This search looked for a crystal among 11 crystals of two elements whose band gap came to 5.2 eV within 0.2 eV, calculating each candidate in turn with HSE03 in the unnamed code. The geometries used here came from an earlier relaxation with PBEsol.

The candidates and their known values of mean atomic mass were as follows.

```
candidate  structure  mean atomic mass (u)
PdSe       NiAs type                    93
MgO        rock salt                    20
Sc2O3           C2/m                    28
GaP          WC type                    50
GaN         wurtzite                    42
NbO2          rutile                    42
GaP        NiAs type                    50
Nb2O5           Cmmm                    38
Ti2O3           R-3c                    29
SiGe3          P-4m2                    61
AlN         wurtzite                    20
```

For crystals of two elements, earlier results showed that the band gap was mostly smaller where the mean atomic mass was higher. The search made use of this.

The search started with Ti2O3, for which the result was 0.0 eV. The result fell short of the target, and MgO, whose mean atomic mass was 20 u, was chosen for its lower mean atomic mass. It gave 6.3 eV. This was too high, so a crystal with a higher mean atomic mass came next: Sc2O3, with 28 u. It gave 5.0 eV. This crystal was the one sought, and no further candidates were examined.